The task is to find which of 8 crystals of space group P-43m that contain germanium has a band gap of 1.07 eV, within 0.09 eV. We shall calculate the band gap with HSE06 in VASP, taking one candidate after another. Before these calculations, the crystal structures were relaxed with a different method, r2SCAN. The mean atomic mass is already known for all the candidates. It is listed below.

| candidate | mean atomic mass (u) |
|---|---|
| Ta3SiGe4 | 107.7 |
| Si3GeC4 | 25.6 |
| Hf4GeSn3 | 142.8 |
| SiGe3C4 | 36.8 |
| Si3Ge5 | 55.9 |
| SiGe7 | 67.1 |
| Si3Ge4Sn | 61.7 |
| Ge3P4 | 48.8 |

For crystals of space group P-43m that contain germanium, earlier results suggest that the band gap is mostly smaller where the mean atomic mass is higher. This is our guide in choosing the next candidate.

1. First, SiGe3C4: the calculation gives 2.53 eV.
2. The result is above the target, so the next candidate should have a higher mean atomic mass. We choose Ta3SiGe4, with 107.7 u, and get 0.00 eV.
3. The last two results define a straight line that reaches the target at a mean atomic mass of about 77.7 u. SiGe7, with 67.1 u, is the closest of the remaining crystals, and it gives 0.86 eV.
4. A straight line through the last two results puts the target at a mean atomic mass of about 57.2 u. Of the crystals left, Si3Ge5 comes nearest, with 55.9 u, and it gives 1.03 eV.

That falls within the tolerance, so the search among the crystals is complete.